The aim of this search is to find the biaxial strain in the (110) plane at which the in-plane stress of TiSiC2 (P-4m2) reaches 3.893 GPa, within 0.400 GPa. Each run is a BLYP calculation in VASP 6.6.1. No run can be made at settings other than -2, -1, +1 and +2 %.

A first run is made at +1 %. It gives 2.015 GPa. A result that is too low can be corrected with a known relation, namely that more stretching needs more tensile stress. Following it, the search continues at +2 %, which gives 3.886 GPa. The search is complete after two runs, because this value is within the tolerance.